The aim is to find the strain along [111] under uniaxial stress at which Li3Sb (Fm-3m) has a mean nearest-neighbour distance of 2.8241 Å, within 0.0020 Å. Each run is a vdW-DF-cx calculation in SIESTA. The available settings are -1, -0.5, 0, +0.5 and +1 %, and runs at any other setting are not possible.

The search begins at 0 %, which gives 2.8521 Å. Stretching a crystal usually moves its atoms apart. With the value too high, -0.5 % is the next setting, and it yields 2.8376 Å.

From the last two runs, a linear estimate gives roughly -0.97 %. The closest setting that can be used is -1 %. It yields 2.8228 Å. The target of 2.8241 Å is reached at -1 %, with 2.8228 Å, after three runs.